The search covers 13 crystals of space group Cm, and ends when a candidate with a volume per atom of 13.123 Å³, within 0.800 Å³, is found. Each LDA calculation is done in the unnamed plane-wave code.

Known values of mean atomic mass for the candidates are as follows.

```
candidate,mean atomic mass (u)
Mg2CdHg2Te3S2,100.91
TiNb2VO8,34.38
Ni2SiGe,54.53
Cs2TiI2BrCl3,83.75
Mg3Pb5Te6Se2,127.03
Pd2SiGe,78.39
NaLaZr2O6,44.03
Pt2SiGe,122.72
AlGa2InBi3As,122.89
B4P3N,18.77
Mg3Al3Cd,38.04
Al3Ga3Sb5As,81.15
Al4Ga2As3P2N,45.67
```

For crystals of space group Cm, previous results suggest that the volume per atom is mostly larger when the mean atomic mass is higher, and the candidates are chosen with this in mind.

The first candidate is Mg3Pb5Te6Se2, with a volume per atom of 31.880 Å³. Since this lies above the target, the next candidate is NaLaZr2O6, with a lower mean atomic mass of 44.03 u. It gives 13.534 Å³. This crystal is therefore the one that was looked for, and no further candidates need checking.